Searching crystals of space group Pmm2 that contain iridium for a chosen mean nearest-neighbour distance

Among 12 crystals of space group Pmm2 that contain iridium, one with a mean nearest-neighbour distance of 2.686 Å within 0.010 Å is the goal. We compute the mean nearest-neighbour distance candidate by candidate with r2SCAN in GPAW 26.7.0.

The table below lists the mean atomic mass of each candidate, which is already known.

```
candidate	mean atomic mass (u)
TaPtIrW	188
PtIrSi2	111
PtIrRuW	168
IrRu3	124
NiIrSi2	77
RhIr	148
NbPtIrW	166
AgPt2IrMo4	134
PtIrW2	189
PdIrSi2	89
PtIrWMo	167
IrMoSiGe	97
```

Earlier results indicate that, within crystals of space group Pmm2 that contain iridium, the mean nearest-neighbour distance is mostly larger where the mean atomic mass is higher. This trend guides the selection.

A calculation for PtIrW2, the first candidate, yields 2.742 Å.

The value lies above the target, and PtIrRuW, with a lower mean atomic mass of 168 u, comes next. The calculation yields 2.703 Å.

A linear estimate calls for a mean atomic mass of about 159 u. The nearest candidate still untried is NbPtIrW, at 166 u, and its result is 2.764 Å.

Contrary to the rule of thumb, NbPtIrW takes the result further from the target. The mean atomic mass evidently does not decide everything, and we continue. Since the value is too high, the search moves to RhIr, whose mean atomic mass is lower at 148 u. Its result is 2.689 Å.

At 2.689 Å, RhIr lies close enough to 2.686 Å, and four runs complete the search.